This section searches 10 crystals of space group Amm2 for a Debye temperature of 609.88 K within 10.00 K, calculating one candidate at a time with PET-OMat-S in UPET 0.3.1. The table below gives the known mean atomic mass of every candidate.

```
candidate   mean atomic mass (u)
Zn3GaNi3Pb                 81.14
Si5Sn3                     62.07
Ni3Ru7                     88.36
Fe2CoPd3                   81.65
AlGa2InSb4                 96.04
PdPtSi                    109.86
Al3Fe2Ni3                  46.09
TiVSi4                     35.19
Al3GaSb4                   79.71
Ga2In2AsP3                 67.12
```

In earlier results for crystals of space group Amm2, the mean atomic mass and the Debye temperature mostly move in opposite directions, a higher mean atomic mass corresponding to a lower Debye temperature. This trend directs the search.

The first calculation, for Zn3GaNi3Pb, yields a Debye temperature of 232.49 K.

The result falls short of the target. The next candidate is therefore TiVSi4, whose mean atomic mass is lower at 35.19 u. Its result is 611.79 K.

The crystal sought has thereby been found, after two runs in total.